**Finding the biaxial strain in the (100) plane at which ZnBeCd2Se4 (Pm) has the desired density**

Runs with PBE in VASP were used to locate the biaxial strain in the (100) plane at which the density of ZnBeCd2Se4 (Pm) equals 5.198 g/cm³ to within 0.008 g/cm³. We can run the calculations at -0.75, 0, +0.75 and +1.5 % and at no other setting.

The first run, at 0 %, gives 5.139 g/cm³.

So far the value is too low. The next setting follows from the fact that stretching a crystal usually lowers its density, which points to -0.75 %. Its result is 5.193 g/cm³.

That result is within the tolerance of the target, which ends the search.